The question is which share of Si replaced by Ta brings the volume per atom of SiC (zinc blende) to 13.013 Å³, within 0.200 Å³. Each run uses MACE-MPA-0 in MACE 0.3.16. Available settings for runs: 0, 25, 50, 75 and 100 %, and none in between.

At 25 %, the result is 11.436 Å³. One run cannot tell which way raises the value. A run at 0 % gives 10.550 Å³.

On a straight line through the last two points, the target lies at about 69 %. A run at the nearest setting, 75 %, gives 12.889 Å³. This is within tolerance of the target, 13.013 Å³, and the search ends after three runs.